Calculations with SevenNet-0, carried out in SevenNet 0.13.0, are used to find the biaxial strain in the (010) plane that brings the density of Si2GeSn3N8 (Pm) to 4.950 g/cm³, within 0.010 g/cm³. Runs exist for -1.6, -0.8, 0, +0.8 and +1.6 % only.

The first run, at 0 %, gives 5.003 g/cm³. Given that stretching a crystal usually lowers its density, and that the present result is too high, the search continues with +1.6 %. The value there is 4.888 g/cm³.

A straight line through the last two runs reaches the target at about +0.74 %. The nearest available setting is +0.8 %, which gives 4.945 g/cm³. With that, the result lies within the tolerance, and the search stops after three runs.

Listed in order of execution, the runs are as follows.

```
strain (%)	density (g/cm³)
0	5.003
1.6	4.888
0.8	4.945
```